# Solving for pressure: the Poisson's ratio of AlRu (CsCl type)

We look for the pressure that brings the Poisson's ratio of AlRu (CsCl type) to 0.2933 within 0.0006, using PET-OMAD-S in UPET 0.3.1. Runs are possible at 0, 3, 6 and 12 GPa, and at no other setting.

The first run, at 0 GPa, gives 0.2919. Since the first run sits at the end of the range and falls short, the next step goes the only way left. We try 3 GPa and obtain 0.2949. The search ends without a match. Settings 0 GPa and 3 GPa lie next to each other and enclose the target 0.2933, yet both miss the tolerance. We report 0 GPa as the closest, at 0.2919, and estimate by linear interpolation that the target corresponds to about 1.4 GPa.